For AlInCu2O4 (P-3m1), the aim is a surface energy of 0.39 J/m², within 0.01 J/m², and the thickness of a film with (10-10) faces needed for it is sought through calculations with SevenNet-l3i5 in SevenNet. Runs could be performed at 5.4, 8.1, 10.8 and 13.5 Å and at no other settings.

A first calculation at 5.4 Å gives 0.53 J/m². With the first run placed at the extreme end of the range and its result too high, the search could only move in one direction. 8.1 Å was therefore tried next, giving 0.47 J/m². Going further in the same direction, a run at 10.8 Å gives 0.39 J/m². Since this is within the tolerance of the target value, the search was complete after three runs.